# Biaxial strain in the (001) plane as a means of setting the minimum direct gap of AlBN2 (P-4m2)

At which biaxial strain in the (001) plane does the minimum direct gap of AlBN2 (P-4m2) come to 2.81 eV, within 0.01 eV? This question is addressed by PBEsol calculations performed with VASP 6.6.1. Runs are available exclusively at 0, +1.5, +3 and +4.5 %, and no intermediate settings were examined.

An initial run at 0 % yields 2.92 eV. The starting setting lay at the end of the available range and produced a value that was too high. Only settings on one side are thus admissible, and +3 %, tested next, gives 2.72 eV. The last two runs, joined by a straight line, indicate a setting of about +1.7 %. The nearest available choice is +1.5 %, returning 2.81 eV. As this matches 2.81 eV within the tolerance, the procedure is complete after three runs.